# Finding the share of S replaced by Te that gives W2SnSe2S4 (single layer) a target mean nearest-neighbour distance

You vary the share of S replaced by Te for W2SnSe2S4 (single layer) until its mean nearest-neighbour distance comes to 2.68 Å within 0.01 Å. The calculations run in VASP 6.6.1 with r2SCAN. Only the settings 0, 25, 50, 75 and 100 % are available for runs.

The search begins at 50 %, which gives 2.53 Å. The value is below the target. A single run gives no direction, so you try 75 % next and get 2.59 Å. The direction is right and the step too small. A run at 100 %, further on, gives 2.67 Å. The value is within the tolerance, and the search ends after three runs.

All runs from the steps above appear in the next table, in the order in which they were made.

```
share replaced (%)  mean nearest-neighbour distance (Å)
50                                                 2.53
75                                                 2.59
100                                                2.67
```